### Finding the share of Sb replaced by As that gives GeBiSbSe4 (single layer) a chosen film height

We want to find the share of Sb replaced by As at which the film height of GeBiSbSe4 (single layer) comes to 10.530 Å, to within 0.001 Å, and use PBE calculations in VASP for this purpose. We cannot choose the setting freely, because runs are possible only at 0, 33.3, 66.7 and 100 %.

The search begins at 100 %, where the value is 10.527 Å. Since the first run, made at the end of the range, gave a value that was too low, every setting that could raise it lies on the same side. We take 33.3 % next and find 10.613 Å.

Since the results at 33.3 % and 100 % bracket the target, we choose 66.7 %, which lies between them, and obtain 10.530 Å. This agrees with the target within the tolerance, which concludes the search.